We look for the pressure at which SrO (CsCl type) has a minimum direct gap of 2.69 eV. A deviation of up to 0.01 eV is accepted. The calculations use LDA in FLEUR. The structures used here were not relaxed with the same method. Their relaxation had been done with HSE06. Runs can be carried out at 0, 5, 10, 15 and 20 GPa and at no other settings.

A first calculation at 15 GPa yields 2.59 eV. This value is too low. One run does not show which way to go. A second run is therefore made at 5 GPa. It gives 2.67 eV. The change was in the right direction. It was too small. A run further on, at 0 GPa, gives 2.72 eV. Between 0 GPa and 5 GPa the result passes the target of 2.69 eV. Neither of these neighbouring settings lands within the tolerance. There is no further setting between them. The closest is 5 GPa, giving 2.67 eV. Linear interpolation places the target at about 3.0 GPa.